For MgCdSe2 (R3m), I'm looking for the thickness of a film with (11-20) faces that gives a band gap of 2.66 eV ± 0.03 eV, using HSE06@PBE in GPAW. These runs start from structures that r2SCAN had already relaxed. For this check, the available settings are 4.3, 6.5, 8.6 and 10.8 Å, so the answer has to come from one of those.

Run 1 at 6.5 Å comes out at 2.84 eV.

The value is above the target, but one run says nothing about the slope. A second run at 10.8 Å gives 2.67 eV.

Good enough. The search ends here, after two runs in total.